The aim is the biaxial strain in the (0001) plane at which GaInSe2 (P-3m1) has a mean nearest-neighbour distance of 2.512 Å, to within 0.002 Å. Calculations use LDA in GPAW 26.7.0. The available settings are -2.4, -1.2, 0, +1.2 and +2.4 %. No other setting can be run.

A first run at 0 % yields 2.530 Å.
It is known that stretching a crystal usually moves its atoms apart. Because the current value is too high, the next run used −1.2 % and obtained 2.521 Å.
Drawing a straight line through the last two results puts the target near −2.4 %. The run at −2.4 %, the nearest setting, gives 2.512 Å.
This is within the tolerance. The search is complete after three runs.

All runs are collected in the following table in the order they were carried out.

```
strain (%)  mean nearest-neighbour distance (Å)
0                                         2.530
−1.2                                      2.521
−2.4                                      2.512
```